**Adjustment of biaxial strain in the (10-10) plane to set the in-plane stress of HfWN2 (P-6)**

Target: in-plane stress of HfWN2 (P-6) equal to 5.0 GPa ± 1.0 GPa, varying the biaxial strain in the (10-10) plane. Method: PBEsol, run in VASP. Runs can be performed at -1.6, -0.8, +0.8 and +1.6 %, and at no other setting.

Starting at +1.6 %, the result is 9.2 GPa. Present result: too high. Relevant relation: more stretching needs more tensile stress. Next setting: −0.8 %. Result at −0.8 %: −5.0 GPa.

A straight line through the two most recent runs puts the target at roughly +0.89 %. The next run uses +0.8 %, the closest possible setting, and yields 4.7 GPa. The deviation from 5.0 GPa is within the tolerance. The search is complete after three runs.